Which of the crystals of space group P4/mmm has the wanted mean nearest-neighbour distance

Which of 15 crystals of space group P4/mmm has a mean nearest-neighbour distance of 2.4511 Å, within 0.0300 Å? The mean nearest-neighbour distance is calculated with r2SCAN in the unnamed plane-wave code, one candidate at a time. The table lists the known mean atomic mass for each candidate.

| candidate | mean atomic mass (u) |
|---|---|
| Ba2InPO6 | 52 |
| Al5Co4Pt | 57 |
| Fe4CoNi2Pt | 74 |
| Ba2TiRuO6 | 52 |
| CoWSi4 | 59 |
| W5Mo3 | 151 |
| MgTiPt2 | 116 |
| WMoSi2Ge2 | 80 |
| AlNi5As | 56 |
| CdPtTeSe | 129 |
| Ni2AuSn | 108 |
| KLaSn2Se6 | 89 |
| TiAl2Ag | 52 |
| Al4CoNi | 38 |
| HfPbSO2 | 90 |

For crystals of space group P4/mmm, earlier results link a higher mean atomic mass to a larger mean nearest-neighbour distance in most cases, which helps pick the next candidate. The first candidate is WMoSi2Ge2, with a mean nearest-neighbour distance of 2.6230 Å. That is too high, so the next candidate has a lower mean atomic mass: Al5Co4Pt, at 57 u. It gives 2.4720 Å. That matches 2.4511 Å within the tolerance. The search stops after two runs.